We wanted to find the biaxial strain in the (001) plane at which the volume per atom of SiSn (Imm2) came to 28.7 Å³, within 0.1 Å³, and answered this with PW91 calculations in SIESTA. Runs could be carried out only at -1.2, 0, +1.2 and +2.4 %, so the search was restricted to these settings.

The search started with a run at 0 %, which gave 28.3 Å³. The result so far was too low. Since stretching a crystal usually gives it more volume, the next run used +2.4 %, which gave 29.1 Å³. Drawing a straight line through the last two results, we estimated the target at about +1.2 %. We ran at +1.2 %, the nearest available setting, and obtained 28.7 Å³. With the result inside the tolerance around the target of 28.7 Å³, the search finished after three runs.

The runs, in the order in which they were made, were as follows.

```
strain (%)  volume per atom (Å³)
0                           28.3
2.4                         29.1
1.2                         28.7
```